The aim is a band gap of 11.106 eV for CF4 (C2/c), within 0.050 eV, and the pressure needed for it is determined by calculation (r2SCAN+D3(BJ), the unnamed code). Runs are possible at 0, 2, 4, 6 and 8 GPa and at no other settings.

A first run was made at 0 GPa, giving 10.472 eV. The first run used an extreme setting and gave too low a value. The search can therefore proceed in one direction only, and 4 GPa is selected next. The result is 11.109 eV. At 4 GPa, a value of 11.109 eV was found, which meets the target of 11.106 eV. The search took two runs.